We looked for a crystal among 12 crystals of space group P3m1 whose Debye temperature is 142.27 K, within 8.00 K, calculating one candidate at a time using PET-MAD-S 1.6 in UPET. The table below gives the mean atomic mass of each candidate, which is known beforehand.

```
candidate   mean atomic mass (u)
In4AsP3                     78.4
SiSn2Pb5                   162.7
GaIn2Sb3                   110.8
Zn2Cd2SeS3                  66.3
Hf2TaNbN4                   85.9
AlInP2                      50.9
MgCuSe2                     61.4
BaCd2TeC                   100.4
CdCuS2                      60.0
Zn2CdHg3S6                  86.4
Ga3As2N                     62.2
La2Au2GePb                 158.6
```

Among crystals of space group P3m1, a higher mean atomic mass has mostly gone with a lower Debye temperature in earlier results, and the search uses this.

The search begins with Hf2TaNbN4, which gives 553.36 K. That is too high, so a crystal with a higher mean atomic mass comes next: SiSn2Pb5, with a mean atomic mass of 162.7 u. It gives 137.90 K. So this is the crystal we were after, and no further candidates need checking.